Searching crystals with the half-Heusler structure for a chosen Young's modulus

We want to find, among 14 crystals with the half-Heusler structure, a crystal whose Young's modulus is 70.4 GPa, allowing 3.0 GPa. The Young's modulus is calculated for one candidate after another with PET-OMAD-S in UPET.

Before choosing, we list the mean nearest-neighbour distance of each candidate, which earlier calculations have already provided.

```
candidate  mean nearest-neighbour distance (Å)
InNiBi                                   2.746
NaLiS                                    2.663
LiGaC                                    2.138
ZrPdSi                                   2.611
YPtAs                                    2.746
NbCoSb                                   2.556
ZrPdGe                                   2.638
ScNiBi                                   2.669
LiCdN                                    2.298
LiAlSn                                   2.761
NbRhPb                                   2.690
ZrPdSn                                   2.730
MgNiSb                                   2.603
MgCdGe                                   2.763
```

Earlier results for crystals with the half-Heusler structure show that those with a larger mean nearest-neighbour distance mostly have a lower Young's modulus, and this guides the choice. The search begins with MgNiSb, whose Young's modulus turns out to be 120.8 GPa. That is too high, so we turn to a crystal with a larger mean nearest-neighbour distance: MgCdGe, whose mean nearest-neighbour distance is 2.763 Å. It gives 62.6 GPa. That is too low, so we turn to a crystal with a smaller mean nearest-neighbour distance: ZrPdSn, whose mean nearest-neighbour distance is 2.730 Å. It gives 133.9 GPa. We are above the target, so we move to a larger mean nearest-neighbour distance and take LiAlSn (2.761 Å). The result is 70.0 GPa. That settles it: LiAlSn, at 70.0 GPa, meets the target after four runs.